I need the pressure at which NiCu5Sn2 (Amm2) has a mean nearest-neighbour distance of 2.573 Å, with a tolerance of 0.002 Å. To find it I ran PBEsol calculations in VASP 6.6.1 at several settings. Only the following settings can be run: 0, 2.5, 5, 7.5 and 10 GPa.

The first run, at 10 GPa, gives 2.531 Å. It is known that pressure usually brings the atoms closer together. The value I have is too low, so I stepped to 5 GPa on the appropriate side and obtained 2.551 Å. The straight line through the last two results meets the target at about -0.5 GPa. At 0 GPa, the closest setting, the result is 2.573 Å. This is close enough to the target of 2.573 Å, and the search ends after three runs.